Calculations with PBEsol, performed in Quantum ESPRESSO 7.5, were used to establish at which pressure the lattice parameter c of ScInSi2O7 (C2) came to 4.681 Å within a tolerance of 0.005 Å. The calculations were restricted to 0, 3, 6 and 12 GPa, and no other settings were available.

The search began at 0 GPa, where the result was 4.709 Å.

The current value was too high, and because pressure usually shortens the lattice parameters, the search turned to the side this implied. At 3 GPa the result was 4.682 Å. As this was within the tolerance, the search stopped at that point.